For 9 crystals of space group R32 that contain oxygen, the band gap is not yet known. The crystal that reaches 2.1 eV, within 0.1 eV, is located by calculating the candidates successively with LAK in VASP.

Listed below is the formation energy of each candidate, as found in earlier calculations.

```json
[
  {"candidate": "LaScAl2O6", "formation energy (eV/atom)": -3.523},
  {"candidate": "LuYAl2O6", "formation energy (eV/atom)": -3.606},
  {"candidate": "SrSc2TiO6", "formation energy (eV/atom)": -3.400},
  {"candidate": "LaYAl2O6", "formation energy (eV/atom)": -3.634},
  {"candidate": "BaZrAl2O6", "formation energy (eV/atom)": -3.175},
  {"candidate": "ZrAl2PbO6", "formation energy (eV/atom)": -2.834},
  {"candidate": "SrTiBi2O6", "formation energy (eV/atom)": -2.096},
  {"candidate": "SrZrAl2O6", "formation energy (eV/atom)": -3.322},
  {"candidate": "LaLuAl2O6", "formation energy (eV/atom)": -3.589}
]
```

Among crystals of space group R32 that contain oxygen, a higher formation energy has generally gone together with a smaller band gap in earlier results, and the search makes use of this.

Starting with BaZrAl2O6, one obtains a band gap of 3.5 eV. A higher formation energy is called for, as the last value was too high. For ZrAl2PbO6, with a formation energy of -2.834 eV/atom, the calculation gives 2.6 eV. Since the value is too high, SrTiBi2O6 is calculated next, its formation energy (-2.096 eV/atom) being higher. The result is 1.0 eV. The search ends without a match. From the results so far and the rule that guided the search, the wanted crystal should have a formation energy between -2.834 eV/atom and -2.096 eV/atom. None of the untried candidates falls in that range. The closest result was that of ZrAl2PbO6, at 2.6 eV.